Finding a given net spin moment per atom among crystals that contain zinc

Which of 9 crystals that contain zinc has a net spin moment per atom of 0.82 μB, within 0.05 μB? The net spin moment per atom is calculated with PBEsol in PySCF 2.15.1, one candidate at a time. Earlier calculations give the density of states near the Fermi level for each candidate. The values are listed below.

```
candidate    structure  DOS within 0.2 eV of the Fermi level (states/eV per atom)
TmZn         CsCl type                                                      5.584
EuZn2Sb2         P-3m1                                                      0.104
ZnCo3C           Pm-3m                                                      0.739
EuZn2BiP          P3m1                                                      0.157
ZnFe3C           Pm-3m                                                      0.681
EuZn2SbP          P3m1                                                      0.104
EuZn2AsP          P3m1                                                      0.055
GdZn2      cubic Laves                                                      0.593
VZn4N4           P-43m                                                      0.357
```

Among crystals that contain zinc, those with a higher density of states near the Fermi level mostly have a smaller net spin moment per atom. We use this trend to choose the next candidate.

We start with EuZn2BiP, which gives 1.40 μB. Since the result is too high, the next choice is ZnFe3C, with a higher density of states near the Fermi level of 0.681 states/eV per atom. The calculation gives 0.83 μB. This is within the tolerance. The search is complete.